# Screening crystals that contain cobalt by minimum direct gap

Here we search 11 crystals that contain cobalt for a minimum direct gap of 1.871 eV, to within 0.030 eV. Each candidate is calculated in turn with r2SCAN+rVV10, using the unnamed plane-wave code.

Here is the mean atomic mass of every candidate, which is known beforehand.

| candidate | structure | mean atomic mass (u) |
|---|---|---|
| NaCoO2 | R-3m | 28.48 |
| CdCo2O4 | Pmmn | 42.04 |
| ZrTiCo2Bi2 | P-4m2 | 112.49 |
| ZrTiCo2As2 | P-4m2 | 67.80 |
| Na2GaCoO4 | C2/m | 29.83 |
| CoCl3 | P3_212 | 41.32 |
| CoP2 | P2_1/c | 40.29 |
| ZrTiCo2P2 | P-4m2 | 53.15 |
| ZrTiCo2Sb2 | P-4m2 | 83.41 |
| MgCo2O4 | Pmmn | 29.45 |
| CaCo2O4 | Pmmn | 31.71 |

Earlier results for crystals that contain cobalt show that those with a higher mean atomic mass mostly have a smaller minimum direct gap, which helps guide the choice. We start with ZrTiCo2P2. Its minimum direct gap comes out at 1.635 eV. That is too low, so a crystal with a lower mean atomic mass is next: CoP2, whose mean atomic mass is 40.29 u. It gives 0.577 eV. Contrary to the rule of thumb, CoP2 moved the result away from the target. Other factors besides mean atomic mass are at work, so the search continues. Since the value falls short, we turn to MgCo2O4, with a lower mean atomic mass of 29.45 u. The result is 1.469 eV. Since the value falls short, we turn to NaCoO2, with a lower mean atomic mass of 28.48 u. The result is 1.879 eV. This crystal fits the target, and the search ends here.